Which biaxial strain in the (110) plane gives GaMoAs (I4mm) a density of 9.044 g/cm³, to a tolerance of 0.020 g/cm³? Runs with PBEsol in Quantum ESPRESSO settle the question. The settings open to calculation are restricted to -1.6, -0.8, 0, +0.8 and +1.6 %.

At +1.6 %, the starting point, the result is 8.691 g/cm³. The value so far is too low. Since stretching a crystal usually lowers its density, the next setting is 0 %, which gives 8.918 g/cm³. A linear estimate from the last two results places the target near -0.89 %. The closest setting that can be used is -0.8 %, which yields 9.035 g/cm³. That result lies within the tolerance, and the search is complete.

Table of runs, in order of execution:

| strain (%) | density (g/cm³) |
|---|---|
| 1.6 | 8.691 |
| 0 | 8.918 |
| -0.8 | 9.035 |